## Candidates for a target band gap among crystals that contain gallium

This section searches 8 crystals that contain gallium for one with a band gap of 0.576 eV to within 0.030 eV, calculating the band gap of each candidate in turn with PBE+D3 in GPAW. The calculations used structures previously relaxed with r2SCAN+D3(BJ).

The following table gives the mean atomic mass, known beforehand, for every candidate.

```
candidate    structure  mean atomic mass (u)
Ga6Te2Se3S          Cm                 78.54
Ga4TeSe3            Cm                 80.43
GaIn3Te2S2        P3m1                 91.69
Ga7InSe8          P3m1                 77.17
Ga2SeS          P6_3mc                 62.62
GaInSeS            R3m                 73.89
GaTeCl            Pnnm                 77.59
Ga8Te3Se3S2         Pm                 77.60
```

The selection uses a trend seen in earlier results for crystals that contain gallium: a higher mean atomic mass mostly comes with a smaller band gap. Run 1: Ga7InSe8, band gap 0.819 eV. This is too high, so a crystal with a higher mean atomic mass is next: Ga4TeSe3, with a mean atomic mass of 80.43 u. It gives 0.727 eV. Too high. Moving to a higher mean atomic mass, GaIn3Te2S2 (91.69 u) is calculated next and gives 0.514 eV. Search ended without a match. From the results obtained and the search rule, the wanted crystal should have a mean atomic mass between 80.43 u and 91.69 u. No untried candidate falls in this interval. Closest result: GaIn3Te2S2, with 0.514 eV.